This memo tracks a search on ZrHfGe2O8 (I-4). The biaxial strain in the (100) plane is varied until the band gap is 3.66 eV within 0.01 eV. All runs use PBE in Quantum ESPRESSO. We can run at -1, 0, +1 and +2 % and at no other setting.

The first run is at 0 %. It gives 3.87 eV. Too high, and one point cannot show the trend. Second run at +2 %: 3.66 eV. The target was 3.66 eV. This result is within the tolerance, so the search stops.